Identifying a crystal with a specified maximum atomic spin moment among films with (110) faces

Among 10 films with (110) faces, we searched for one with a maximum atomic spin moment of 1.81 μB to within 0.10 μB. Each candidate was calculated in turn with BLYP as implemented in SIESTA. Before these calculations, the structures were relaxed with PBEsol, which is a different method.

For each candidate, the density of states near the Fermi level has been calculated previously. The values are collected below.

```
candidate       crystal structure                    film  DOS within 0.2 eV of the Fermi level (states/eV per atom)
MnCoNiPd(110)                Pmm2                   8.5 Å                                                        0.9
FePd(110)                  P4/mmm                   5.7 Å                                                        1.0
TiFeSb(110)          half-Heusler                   8.3 Å                                                        0.8
MnFe3NiPt(110)               P4mm                   5.4 Å                                                        1.2
FeCoSi(110)                     –  8 Å, Fe at the surface                                                        0.9
Mn2CoNi(110)               P4/mmm                   8.1 Å                                                        1.1
NiMoSi(110)          half-Heusler                   5.9 Å                                                        0.8
V2MnFe(110)                P4/mmm                   8.0 Å                                                        0.9
FeNi2Pt(110)                 Imma                   4.2 Å                                                        1.1
FeCo2NiB2(110)               Fmm2                   3.6 Å                                                        1.0
```

Earlier results for films with (110) faces show that those with a higher density of states near the Fermi level mostly have a larger maximum atomic spin moment. This trend guides the choice of candidates.

The first candidate was FeCoSi(110), with a maximum atomic spin moment of 2.71 μB. With the result above the target, we turned to TiFeSb(110), whose density of states near the Fermi level of 0.8 states/eV per atom is lower. It yielded 1.84 μB. It is therefore the crystal that was looked for. The search required two runs.